Goal: the biaxial strain in the (0001) plane that brings the minimum direct gap of AlGaAsP (P3m1) to 2.208 eV, within 0.020 eV. Each run is a calculation with GLLB-SC in GPAW. All structures had first been relaxed using PBEsol. For reference, the settings that can be run are -1, -0.5, 0, +0.5 and +1 %. Values in between cannot be computed directly.

The first run, at +1 %, gives 1.908 eV. The value from the first run, taken at an end of the range, was too low. The settings left to try all lie on the same side of it. Of these, 0 % is next, with a result of 2.116 eV. A linear estimate from the last two points puts the target near −0.44 %. I run at −0.5 %, the closest setting, and get 2.167 eV. Linearly, the last two runs point to about −0.90 %. The run at −1 %, as close as the settings allow, gives 2.209 eV. That is close enough to the target of 2.208 eV, and the search stops after four runs.

Below is the full list of these runs, in the order in which they were run.

```
strain (%)  minimum direct gap (eV)
1                             1.908
0                             2.116
−0.5                          2.167
−1                            2.209
```